### Search among crystals of space group Cm that contain arsenic for a crystal with the wanted minimum optical phonon frequency

Which of these 8 crystals of space group Cm that contain arsenic comes to a minimum optical phonon frequency of 83.54 cm⁻¹ within 2.00 cm⁻¹? Candidates are taken one at a time, with PET-OMAD-S calculations in UPET 0.3.1.

For each candidate, the mean nearest-neighbour distance from previous calculations is listed below.

```
candidate   mean nearest-neighbour distance (Å)
Ga6AsP5                                    2.36
Al5InSb5As                                 2.61
In6AsP5                                    2.55
Al6AsP5                                    2.37
GaB4As5                                    2.10
Ga3SbAsP                                   2.42
B6AsP5                                     1.96
In4As2PN                                   2.39
```

Earlier results for crystals of space group Cm that contain arsenic show that those with a larger mean nearest-neighbour distance mostly have a lower minimum optical phonon frequency, which guides the choice here. The calculation for In4As2PN, the first candidate, gives 34.24 cm⁻¹. Too low. Moving to a smaller mean nearest-neighbour distance, we try GaB4As5 (2.10 Å), which gives 84.40 cm⁻¹. GaB4As5 meets the target with 84.40 cm⁻¹, after two runs in all.